Which crystal, of 11 crystals of two elements, reaches an elastic constant C11 of 266.42 GPa, within 20.00 GPa? Candidates are calculated singly with PBE in the unnamed plane-wave code.

Each candidate's volume per atom is already known from earlier calculations, as listed below.

| candidate | volume per atom (Å³) |
|---|---|
| SiC (P6_3mc) | 10.5 |
| MoN (NiAs type) | 10.1 |
| Ti3Ag (Cu3Au type) | 17.2 |
| In4Cu (I4/mmm) | 23.6 |
| GeSe2 (I-42d) | 29.6 |
| MgIn3 (P4/mmm) | 25.7 |
| BaF2 (fluorite) | 20.3 |
| AlRh (P3m1) | 14.5 |
| Si5C (P3m1) | 17.0 |
| Sc2O3 (R-3c) | 11.9 |
| Al5Mo (P6_322) | 15.5 |

Among crystals of two elements, a larger volume per atom has mostly gone with a lower elastic constant C11 in earlier results. The choice follows this trend. In4Cu comes first. Its elastic constant C11 is 55.68 GPa. Below the target. Al5Mo has a smaller volume per atom, 15.5 Å³, and gives 234.03 GPa. A linear estimate from the last two results gives a volume per atom of about 14.0 Å³. The closest remaining candidate is AlRh, with 14.5 Å³. It gives 239.79 GPa. The last result is too low. A smaller volume per atom points to SiC (10.5 Å³), which gives 483.68 GPa. The last two results, joined by a straight line, reach the target at a volume per atom of about 14.1 Å³. Of those left, Sc2O3 (11.9 Å³) is closest. It gives 307.82 GPa. The search for 266.42 GPa ends without a match. Results so far and the search rule point to a volume per atom between 11.9 Å³ and 14.5 Å³. None of the remaining candidates lies there. Of all five runs, the one for AlRh came closest, at 239.79 GPa.